Among 8 crystals that contain aluminium, the search looks for one with a Young's modulus of 63 GPa (within 7 GPa). Each candidate is calculated separately with PBEsol in VASP 6.6.1. The table below lists the volume per atom of each candidate, taken from earlier calculations.

```
candidate          volume per atom (Å³)
Al3Cd (P-6m2)                      17.6
TiAlCo2 (P4/mmm)                   12.0
Al8SbAs7 (Pm)                      23.6
ScAl2Ag3O6 (C2/m)                  11.8
AlIn2Sb2P (P3m1)                   29.6
Al2InCu3O6 (C2/m)                  11.1
Hf2AlC (R-3m)                      16.2
AlCuRu2 (Pmm2)                     13.1
```

Within crystals that contain aluminium, previous results show an opposite trend between the two properties: as the volume per atom increases, the Young's modulus mostly decreases. The next candidate is chosen with this in mind. The search starts with Al2InCu3O6, whose Young's modulus turns out to be 172 GPa. To bring the result down, the search picks a crystal with a larger volume per atom: Al8SbAs7 (23.6 Å³). It gives 93 GPa. A linear estimate from the last two results places the target near a volume per atom of 28.3 Å³. The closest remaining candidate is AlIn2Sb2P, at 29.6 Å³. It gives 60 GPa. This crystal fits the search, and no further candidates are needed.